# Searching among crystals of space group I4/mmm for a crystal with a chosen density of states near the Fermi level

Using the unnamed code with r2SCAN, the workflow calculates the density of states near the Fermi level of 12 crystals of space group I4/mmm one by one until it finds a value of 0.571 states/eV per atom, within 0.040 states/eV per atom. A prior relaxation with PBE provided the crystal structures on which these calculations are based. For all candidates the mean atomic mass is known in advance, as the following table shows.

| candidate | mean atomic mass (u) |
|---|---|
| La2NiS4 | 66 |
| Ni2Pt | 104 |
| TiNb4N5 | 49 |
| TiAl2Ni | 40 |
| Co2NiSi6 | 38 |
| In4Cu | 105 |
| CoNi2Si6 | 38 |
| Co2Cu | 60 |
| LaMnBiAs | 119 |
| TiPt8 | 179 |
| Fe2Ni | 57 |
| SmHfSi | 119 |

Earlier results for crystals of space group I4/mmm indicate that a higher mean atomic mass mostly goes with a higher density of states near the Fermi level, and the workflow uses this to choose among the candidates. Beginning with CoNi2Si6, the workflow obtains a density of states near the Fermi level of 0.139 states/eV per atom. Since the result lies below the target, a crystal with a higher mean atomic mass is taken next: La2NiS4, at 66 u, which gives 0.595 states/eV per atom. This crystal satisfies the target within the tolerance, which ends the search after two runs.